**Choosing the biaxial strain in its plane that gives WTeSe (single layer) a target band gap**

The task in this exercise is to find the biaxial strain in its plane that brings the band gap of WTeSe (single layer) to 1.08 eV, to within 0.01 eV, using PBE as implemented in GPAW 26.7.0. Calculations are available only at the following settings: 0, +0.8, +1.6 and +2.4 %.

A first calculation at 0 % returns 1.36 eV. Our first choice was an extreme setting, and it produced a value that is too high. Only one side of the range is left to search. Running +0.8 % gives 1.27 eV.

Fitting a straight line to the last two results puts the target at roughly +2.49 %. Running at +2.4 %, the nearest setting, gives 1.08 eV. Here the result meets the target within the tolerance, and the search is complete after three runs.